Suppose we need the density of MgCN2 (R-3m) to be 2.416 g/cm³, to within 0.007 g/cm³. At which biaxial strain in the (0001) plane does that happen? Calculations with r2SCAN in GPAW can tell us. Keep in mind that runs can only be done at the following settings: -1.2, 0, +1.2 and +2.4 %.

The first calculation, at 0 %, gives 2.461 g/cm³. So far the value is too high. Since stretching a crystal usually lowers its density, the next setting should lie on the side this points to, so we try +2.4 %. It gives 2.364 g/cm³.

From the last two runs, a linear estimate puts the target at roughly +1.1 %. We take +1.2 %, the nearest available setting, and obtain 2.412 g/cm³. That is within the tolerance of the target, so the search is finished.